Goal: a volume per atom of 14.16 Å³ for RbZnF3 (cubic perovskite), within 0.02 Å³, by tuning the biaxial strain in the (110) plane. Calculations: PBEsol in Quantum ESPRESSO. For this, I am restricted to runs at -1, 0, +1 and +2 %.

First setting tried: +1 %. Result: 13.99 Å³.

The current value is too low, and stretching a crystal usually gives it more volume. That points me to +2 %, which came out at 14.15 Å³.

This is within tolerance, so the search ends after two runs.